Crystals of space group P3m1 that contain nitrogen screened by band gap

Among 10 crystals of space group P3m1 that contain nitrogen, a crystal with a band gap of 2.34 eV, within 0.10 eV, was sought. Candidates were calculated one after another with HSEsol in VASP. The crystal structures had been relaxed beforehand with PBE.

For all candidates, the mean atomic mass had been known in advance:

| candidate | mean atomic mass (u) |
|---|---|
| ScGaN2 | 35.7 |
| ScAlN2 | 25.0 |
| HgSnPN | 91.1 |
| GaSbN2 | 54.9 |
| CdSnSbN | 91.7 |
| ScBN2 | 20.9 |
| CdGeN2 | 53.3 |
| ZnIn6GeN8 | 58.7 |
| ScInN2 | 46.9 |
| In3BN4 | 51.4 |

Earlier results for crystals of space group P3m1 that contain nitrogen had shown that those with a higher mean atomic mass mostly had a smaller band gap. This guided the choice of candidates. The first candidate, HgSnPN, gave a band gap of 0.00 eV. The value lay below the target. GaSbN2, with a lower mean atomic mass of 54.9 u, was calculated next and gave 0.62 eV. A result that low called for a lower mean atomic mass. The next candidate, ScAlN2, with a mean atomic mass of 25.0 u, gave 4.35 eV. A linear estimate from the last two results placed the target near a mean atomic mass of 41.1 u. The closest remaining candidate was ScGaN2, at 35.7 u, which gave 3.26 eV. From the last two results, a straight line gave a mean atomic mass of roughly 44.7 u for the target. ScInN2, with 46.9 u, was nearest among those left and gave 2.30 eV. This crystal was the one sought, and no further candidates were examined.